I search for the pressure that gives NaNO3 (R-3c) a minimum direct gap of 3.932 eV, within 0.005 eV. The runs use r2SCAN in VASP. Keep in mind that the setup allows 0, 2, 4, 6 and 8 GPa and nothing else.

Starting at 0 GPa, I get a value of 3.849 eV. A value below the target came from the very first run, which used an extreme setting. Only the settings on the opposite side are left, and 4 GPa is tried next, giving 3.912 eV. Going by a straight line through the last two points, the target lies at about 5.3 GPa. So I take 6 GPa, the nearest setting, which gives 3.933 eV. It falls within the tolerance, which ends the search after three runs.